**Finding the share of Pd replaced by Pt at which Pd (fcc) reaches a target mean nearest-neighbour distance**

The question is at what share of Pd replaced by Pt the mean nearest-neighbour distance of Pd (fcc) equals 2.789 Å, give or take 0.001 Å. Each run is an r2SCAN calculation in VASP. Keep in mind that runs are restricted to 0, 25, 50, 75 and 100 %.

A first run at 0 % comes out at 2.766 Å.

We started at the end of the range, and the result came out too low. That leaves settings on one side only. Next is 25 %, which gives 2.769 Å.

That step went the right way but not far enough, so the next run is further on, at 75 %. It gives 2.781 Å.

The direction is right but the step was too short. Going further, to 100 %, gives 2.788 Å.

This meets the target, and we stop.